The question is which of 10 crystals that contain indium has a mean nearest-neighbour distance of 2.5175 Å, to within 0.0400 Å. The mean nearest-neighbour distance is calculated for one candidate at a time with revPBE in Quantum ESPRESSO. The mean atomic mass is available for all the candidates, as follows.

| candidate | mean atomic mass (u) |
|---|---|
| Li2InPd (F-43m) | 58.78 |
| In2Tl (P6/mmm) | 144.67 |
| LiInS2 (I-42d) | 46.47 |
| InAs (zinc blende) | 94.87 |
| InSb (wurtzite) | 118.29 |
| AlInO3 (R32) | 37.96 |
| GaInAs2 (P-4m2) | 83.60 |
| LiInTe2 (I-42d) | 94.24 |
| LiInSe2 (I-42d) | 69.93 |
| VInO4 (Cmmm) | 38.29 |

For crystals that contain indium, earlier data show a larger mean nearest-neighbour distance mostly accompanying a higher mean atomic mass. That trend informs which candidate comes next. Starting with LiInSe2: 2.6169 Å. As the result is above the target, the next candidate should have a lower mean atomic mass. Li2InPd, at 58.78 u, comes out at 2.7998 Å. The rule of thumb fails for Li2InPd, whose result is further off than before. So more than mean atomic mass is at work here. Carrying on. As the result is above the target, the next candidate should have a lower mean atomic mass. AlInO3, at 37.96 u, comes out at 1.9998 Å. A straight line through the last two results puts the target at a mean atomic mass of about 51.43 u. Of those left, LiInS2 (46.47 u) is nearest, and it gives 2.4929 Å. This crystal is the one sought, and the search ends.